The share of O replaced by S at which the volume per atom of AlWO4 (Cmmm) reaches 11.1 Å³, within 0.4 Å³, is sought here by calculations with PBEsol in Quantum ESPRESSO. The settings considered here are restricted to 0, 12.5, 62.5 and 100 %.

The first run, at 62.5 %, yields 14.9 Å³. The result exceeds the target. A second run, at 100 %, is needed to establish the direction, and it gives 18.6 Å³. A straight line through the last two runs reaches the target at about 24 %. The nearest available setting, 12.5 %, gives 11.1 Å³. This lies within the tolerance, and the search was concluded after three runs.